The aim is to find the share of Ge replaced by C at which the volume per atom of SiGe (Ama2) reaches 22.3 Å³, to within 0.5 Å³. This is answered with PBE calculations in GPAW 26.7.0. Runs may be carried out at 0, 25, 50, 75 and 100 %, and at no other settings.

The first run, at 25 %, gives 18.9 Å³. Since the result falls short of the target and one run alone cannot indicate the direction, a second run at 50 % is made. This gives 15.8 Å³. The step took the value away from the target, and so 0 %, on the other side, is tried next. It gives 22.1 Å³. This is within tolerance of the target, so the search ends here.